**Screening crystals of space group I-42m for a given minimum direct gap**

The task is to pick out, from 14 crystals of space group I-42m, a crystal whose minimum direct gap is 2.575 eV within 0.100 eV. Candidates are run one after another with PBE in CP2K.

The candidates and their formation energies, known from earlier runs:

| candidate | formation energy (eV/atom) |
|---|---|
| LuScAl2O6 | −3.13 |
| TlAg2AsO4 | −0.72 |
| ZrZnCu2Se4 | −0.66 |
| Hf3TiS8 | −1.32 |
| LaGa2BiO6 | −1.94 |
| La2CrO6 | −2.75 |
| Ga4SbAs2P | −0.32 |
| Li3AsTe4 | −0.52 |
| HfZnCu2Se4 | −0.65 |
| ZrHf3O8 | −3.53 |
| Zr2TiSnO8 | −2.75 |
| TiZnCu2Se4 | −0.61 |
| GaCd2CuS4 | −0.62 |
| LaYAl2O6 | −3.24 |

For crystals of space group I-42m, a higher formation energy has mostly gone with a smaller minimum direct gap in earlier results. This guides the choice here.

1. The first crystal calculated is ZrHf3O8, giving 4.535 eV.
2. Going to a higher formation energy because the value is too high: LaGa2BiO6, formation energy −1.94 eV/atom, result 2.380 eV.
3. Too low, so next a crystal with a lower formation energy: La2CrO6 (formation energy −2.75 eV/atom), which gives 2.547 eV.

Match found: this is the crystal that was looked for. Search closed.